The volume per atom of Ti3Co3Si2Ge (P-6) as a function of share of Co replaced by Ni: locating a target value

We look for the share of Co replaced by Ni that brings the volume per atom of Ti3Co3Si2Ge (P-6) to 13.32 Å³, allowing a tolerance of 0.01 Å³. The calculations use PBE in VASP. Calculations are available only at 0, 33.3, 66.7 and 100 %, so the answer has to be one of these settings.

The first run, at 0 %, gives 13.23 Å³. Starting from the end of the range gave a value that was too low. That leaves settings on one side only. With 66.7 % the result is 13.41 Å³. Drawing a straight line through the last two results, we expect the target near 33 %. We therefore run at 33.3 %, the closest available setting, and obtain 13.32 Å³. This is within the tolerance, so the search ends here.